Screening of crystals of space group P3m1 for a specified band gap

Among 9 crystals of space group P3m1, a crystal with a band gap of 1.04 eV, within 0.09 eV, was sought by calculating the band gap of one candidate after another with PBE+U in VASP 6.6.1. The crystal structures used in these calculations had previously been relaxed with PBEsol. Each candidate's mean atomic mass, which is known in advance, appears in the following table.

```
candidate,mean atomic mass (u)
HgPbSeS,129.7
ZnPbSeS,95.9
Ti3GeO8,28.7
KLaZnH6,27.7
KLuZnH6,31.7
CdPbSeS,107.7
CdZnS2,60.5
MgZnO2,30.4
TiSiSn2O8,36.8
```

Earlier results for crystals of space group P3m1 show that those with a higher mean atomic mass mostly have a smaller band gap, and this trend guided the choice. The initial candidate, KLaZnH6, has a calculated band gap of 1.53 eV. The result lies above the target, and the search moves to a higher mean atomic mass. For TiSiSn2O8 (36.8 u) the calculation yields 3.06 eV. Against the general tendency, TiSiSn2O8 lies further from the target, indicating that other factors besides the mean atomic mass play a part. As the value is above the target, CdPbSeS is chosen next for its higher mean atomic mass of 107.7 u, and it gives 1.03 eV. This crystal is therefore the one that was sought, and the search ended there.